I looked among 8 crystals of space group P4/nbm for a mean nearest-neighbour distance of 2.12 Å, within 0.02 Å. The mean nearest-neighbour distance was calculated for one candidate after another, with PET-OMat-S in UPET 0.3.1. I already had the mean atomic mass for each candidate, as given below.

```
candidate  mean atomic mass (u)
ZrTiO4                    33.85
MnFeB                     40.53
PtSi4                     61.48
SrAlGaSe4                 71.46
ZrTiS4                    44.56
HfSiO4                    45.10
PtBi4                    206.20
SrAlGaS4                  44.65
```

I relied on a trend seen in earlier results for crystals of space group P4/nbm: where the mean atomic mass is higher, the mean nearest-neighbour distance is mostly larger as well.

A first run for SrAlGaS4 gives 2.40 Å. Since the result is too high, the next candidate has a lower mean atomic mass. I chose MnFeB (40.53 u), which gives 2.13 Å. This is the crystal sought, with a value that matches 2.12 Å within the tolerance.